# Finding the share of K replaced by Rb at which KF (rock salt) reaches a target volume per atom

For KF (rock salt), the question was which share of K replaced by Rb would bring the volume per atom to 22.082 Å³, within 0.200 Å³. Runs with PET-OMAD-S in UPET were made to settle it. Calculations were limited to the settings 0, 25, 50, 75 and 100 %.

At 25 %, the first calculation gave 19.686 Å³. As the first value was too low and its trend unknown, a second run was made at 75 %, which gave 21.385 Å³.

From the last two runs, a linear estimate put the target at about 96 %. The nearest setting we could use was 100 %. It gave 22.096 Å³. At 100 %, the value of 22.096 Å³ met the target, and three runs had been needed in all.